At which strain along [111] under uniaxial stress does the transverse strain of AlAs (zinc blende) reach 0.198 %, within 0.020 %? We answer this with PET-OMat-S calculations in UPET. We can run calculations only at -1, -0.5, +0.5 and +1 %.

Starting at +1 %, the calculation gives −0.185 %. Because a crystal that is stretched in one direction usually shrinks across it, a result that is too low points to +0.5 % as the next setting. That run gives −0.092 %. The last two runs, joined by a straight line, point to roughly −1.06 %. At −1 %, the nearest available setting, the result is 0.200 %. This value falls within the tolerance, and the search concludes.